Which of 9 crystals that contain mercury has a volume per atom of 25.295 Å³, to within 0.700 Å³? To answer this, the volume per atom is calculated with r2SCAN in the unnamed code for one candidate at a time.

The table below gives the mean atomic mass of every candidate, which is known in advance.

```
candidate             mean atomic mass (u)
Na12CuAgHg2O8 (Amm2)                  40.7
Mg4Hg3O7 (R-3m)                       57.9
Hg2TeSe (R3m)                        151.9
Ca2CdHgS4 (P3m1)                      65.2
Hg2AsBr (R-3m)                       139.0
Cd5HgO6 (C2/m)                        71.6
GaCuHg2Te4 (I-4)                     130.6
ZnHgAsBr (R3m)                       105.2
HgTe (rock salt)                     164.1
```

Among crystals that contain mercury, a higher mean atomic mass has in earlier results mostly gone together with a larger volume per atom. The search draws on this tendency.

Cd5HgO6 is calculated first and gives 13.253 Å³. The result lies below the target. A candidate with a higher mean atomic mass is therefore selected, namely Hg2AsBr, at 139.0 u, and its calculation yields 25.746 Å³. This crystal thus satisfies the criterion, and the search ends here.